Goal: a lattice parameter c of 11.4463 Å for GaInAs2 (Amm2), within 0.0200 Å, by adjusting the share of As replaced by P. Calculations: r2SCAN, the unnamed code. I have 0, 12.5, 62.5, 87.5 and 100 % to choose from when setting up runs, and nothing in between.

I started at 0 %, which gives 11.7883 Å.

The next run uses 62.5 % and gives 11.5310 Å. I chose it because the first run, made at the extreme setting, gave a result that was too high, so only settings on one side were left.

The linear estimate from the last two points is about 83 %. I ran the closest available setting, 87.5 %, and got 11.4339 Å.

That is within the tolerance, so the search ends here.